## Setting the mean nearest-neighbour distance of CoNi3Si8 (Pm-3m) by biaxial strain in the (111) plane

Target: a mean nearest-neighbour distance of 2.3171 Å for CoNi3Si8 (Pm-3m), within 0.0009 Å. Setting: biaxial strain in the (111) plane. Method: PET-OMat-S in UPET. For this, the options are -1.5, -1, -0.5 and 0 %, with nothing outside that list.

First up is 0 %, giving 2.3241 Å. -1 % comes next, because the value is too high and stretching a crystal usually moves its atoms apart. This run gives 2.3154 Å. The results at -1 % and 0 % bracket the target. A run at -0.5 %, between them, gives 2.3198 Å. This one has no exact answer. -1 % and -0.5 % sit next to each other and their results enclose 2.3171 Å, but both are outside the tolerance. -1 % gives the closest value, 2.3154 Å. Drawing a straight line between the two results, the target would be reached at around -0.81 %.